Search over biaxial strain in the (110) plane for a chosen band gap of MgO (rock salt)

Which biaxial strain in the (110) plane gives MgO (rock salt) a band gap of 4.080 eV, within 0.020 eV? Each run is a PBE calculation in SIESTA 5.4.2. The available settings are -0.8, 0, +0.8 and +1.6 %, and no runs can be made at other values.

The first run, at 0 %, gives 4.239 eV. Above target. To find the direction, a second run at -0.8 %: 4.317 eV.

A straight line through the last two runs reaches the target at about +1.63 %. Nearest available setting: +1.6 %, giving 3.929 eV. On a straight line through the last two runs, the target falls at about +0.67 %. The run at +0.8 %, closest to that, gives 4.085 eV. That is near enough to 4.080 eV, so the search ends after four runs.

The full set of runs follows, in order of execution.

| strain (%) | band gap (eV) |
|---|---|
| 0 | 4.239 |
| -0.8 | 4.317 |
| 1.6 | 3.929 |
| 0.8 | 4.085 |